Using PBE in FLEUR, we search for the pressure that gives KF (rock salt) a band gap of 6.839 eV, within 0.050 eV. All structures used here had first been relaxed with r2SCAN. The choice is limited to 0, 2.5, 5, 7.5 and 10 GPa, because runs were possible only at these settings.

A first run at 0 GPa results in 6.255 eV. With the first run at the limit of the range and its value too low, only the settings on the far side were left to try. 2.5 GPa came next and gave 6.587 eV. From a straight line through the last two runs, the target should be reached near 4.4 GPa. The run at 5 GPa, the nearest available setting, gives 6.861 eV. The result lies close enough to 6.839 eV to count as a match, and the search stopped here.